Calculations with r2SCAN in the unnamed code determine which uniaxial strain along z brings the energy above the undeformed crystal of GaP (zinc blende) to 2.3 meV/atom, within 0.4 meV/atom. The settings at which a run can be performed are -3, -2.5, -2, -1.5, -1 and -0.5 %, and no intermediate values are available.

A first calculation at -2 % gives 3.7 meV/atom. The current value is too high. Since the energy rises as the crystal is deformed further, the next run moves to -0.5 %, which gives 0.2 meV/atom. The results at -2 % and -0.5 % bracket the target. The next run, at -1 %, gives 0.9 meV/atom. The target lies between the results at -2 % and -1 %, so the next run is at -1.5 %, between them. It gives 2.1 meV/atom. The result matches 2.3 meV/atom within the tolerance. The search ends here.